### Finding the biaxial strain in the (100) plane at which InCuPI (I2_12_12_1) reaches a wanted mean nearest-neighbour distance

This search targets a mean nearest-neighbour distance of 2.4108 Å (within 0.0010 Å) for InCuPI (I2_12_12_1), varying the biaxial strain in the (100) plane. All runs use LDA in SIESTA 5.4.2. Runs can be performed at -3, -1.5, 0, +1.5 and +3 %, but not at any intermediate setting.

Starting at 0 %, we obtain 2.4038 Å. So far the value is too low. We know that stretching a crystal usually moves its atoms apart, so the search continues with +1.5 % and obtains 2.4114 Å. That result meets the target of 2.4108 Å within the tolerance, and we stop after two runs.